### Target band gap for Zn2CdO3 (Cm): search over share of Zn replaced by Mg

Calculations with RPBE in SIESTA 5.4.2 are used to determine the share of Zn replaced by Mg at which the band gap of Zn2CdO3 (Cm) equals 1.324 eV, within 0.050 eV. Runs can be performed at 0, 25, 50, 75 and 100 %, and at no other setting.

The search starts at 0 %, with a result of 0.501 eV. The first run used the extreme setting at one end of the available range, and its value was already too low. Only settings on one side of it could therefore raise the value, and the next run used 50 %, which gave 1.102 eV.

Linear estimation from the last two runs places the target near 68 %. The closest available setting, 75 %, gives 1.294 eV. This lies within the tolerance of the target value, and the search ends here.